Here we're looking for the biaxial strain in the (10-10) plane that gives Zr3Hf2C5 (R-3m) a density of 8.866 g/cm³, within 0.010 g/cm³. The calculations are done with PET-OMat-S in UPET 0.3.1. Keep in mind that the choices are -1, -0.5, 0, +0.5 and +1 %. We can't do a run at any other setting.

At -0.5 %, the result is 8.995 g/cm³.

We know that stretching a crystal usually lowers its density. With the current value too high, the sensible next step is 0 %, and that gives 8.932 g/cm³.

From a straight line through the last two runs, the target should be around +0.52 %. We run at +0.5 %, the nearest available setting, and get 8.867 g/cm³.

That lands inside the tolerance around the target of 8.866 g/cm³, so we stop.